The target is a mean nearest-neighbour distance of 1.968 Å with a tolerance of 0.040 Å, among 12 crystals that contain niobium. Calculations use PBEsol in VASP 6.6.1, one candidate at a time.

The table lists the known mean atomic mass of every candidate.

```
candidate          mean atomic mass (u)
NbAl10W (P312)                    45.55
Nb2N3 (P-3m1)                     45.57
HfNbO4 (P2_12_12)                 55.90
TaNbMo2 (Cmmm)                   116.44
TaNb2PO10 (P-4)                   39.84
Nb4NiSn (P4/mcc)                  91.50
NbMn2NiO6 (R3)                    35.75
Nb2ZnCdSe7 (C2)                   83.31
Ta2Nb3N5 (P-6m2)                  71.07
ZrNbPb2O6 (R3m)                   69.45
Ta3NbV2AsP5 (Cm)                  80.62
TaNbRuW (F-43m)                  139.69
```

Earlier results for crystals that contain niobium show that those with a higher mean atomic mass mostly have a larger mean nearest-neighbour distance. This guides the choice. The first calculation, for NbAl10W, gives a mean nearest-neighbour distance of 2.755 Å. This is too high, so the next candidate has a lower mean atomic mass: NbMn2NiO6, at 35.75 u. It gives 1.952 Å. This crystal is the one that was looked for, so the search ends after two runs.